**Finding the biaxial strain in the (001) plane that gives TiSiO4 (Cmmm) a chosen volume per atom**

The question is at which biaxial strain in the (001) plane the volume per atom of TiSiO4 (Cmmm) reaches 8.96 Å³, within 0.03 Å³. Calculations with MACE-MPA-0+D3(BJ) in MACE answer it. Only the settings -2, -1, 0, +1 and +2 % are available for runs.

The first run, at 0 %, gives 9.10 Å³. The result up to now is too high. The relevant fact is that stretching a crystal usually gives it more volume. This points toward −1 %. At −1 % the value is 8.97 Å³. This value counts as a match for the target of 8.96 Å³. The search ends here.